Using PET-OMat-S in UPET, we look for the share of Pd replaced by In at which SrPd2As2 (P4/mmm) reaches a lattice parameter c of 5.7541 Å, allowing 0.0200 Å either way. Runs can only be done at the following settings: 0, 8.33, 12.5 and 25 %.

We start at 12.5 % and get 5.8018 Å. That is too high, and from one run we cannot tell which way to go, so the second run is at 0 %. It gives 5.5586 Å. From a straight line through the last two points, the target should be at roughly 10.0 %. At 8.33 %, the nearest setting, we get 5.7470 Å. That lands within the tolerance, so we are done after three runs.